This search concerns TiSi2 (Fddd). We want the pressure at which its lattice parameter b is 8.085 Å, within 0.007 Å. All runs use MACE-MPA-0 in MACE 0.3.16. The available settings are 0, 2, 4 and 6 GPa. No other values can be used.

Run 1 is at 0 GPa. We get 8.184 Å. The value so far is too high. Since pressure usually shortens the lattice parameters, we move to 2 GPa. It gives 8.131 Å.

A straight line through the last two runs reaches the target at about 3.7 GPa. The nearest available setting is 4 GPa. It gives 8.082 Å. That meets the target of 8.085 Å. No more runs are needed.